Which of 10 crystals that contain barium has a band gap of 1.87 eV, within 0.10 eV? The band gap is calculated for one candidate at a time, with LDA in GPAW 26.7.0. The geometries used here were relaxed with another method, r2SCAN. Each candidate's mean atomic mass is known in advance. It is given below.

| candidate | structure | mean atomic mass (u) |
|---|---|---|
| BaO2 | I4/mmm | 56.44 |
| Ba2YInSe5 | Cmc2_1 | 97.03 |
| BaCaPd4As4 | I4/mmm | 90.28 |
| BaSrHf2O6 | P4/mmm | 67.79 |
| Ba2TiSnO6 | Amm2 | 53.72 |
| BaAu5 | P6/mmm | 187.03 |
| KBaZrNbO6 | F-43m | 45.66 |
| BaCaPd4Sb4 | I4/mmm | 109.01 |
| BaZr2PbO6 | Fm-3m | 62.30 |
| BaCaPd4Bi4 | I4/mmm | 143.90 |

For crystals that contain barium, those with a higher mean atomic mass mostly have a smaller band gap. This guides the choice.

We begin with BaAu5 and get 0.00 eV. The result is below the target. We pick a crystal with a lower mean atomic mass. This is BaCaPd4Sb4, at 109.01 u. It gives 0.00 eV. Too low. Next is Ba2TiSnO6, whose mean atomic mass is lower (53.72 u). The result is 2.07 eV. A linear estimate from the last two results gives a mean atomic mass of about 59.06 u. The closest remaining candidate is BaO2 (56.44 u). Its result is 1.90 eV. This crystal matches the target. The search ends.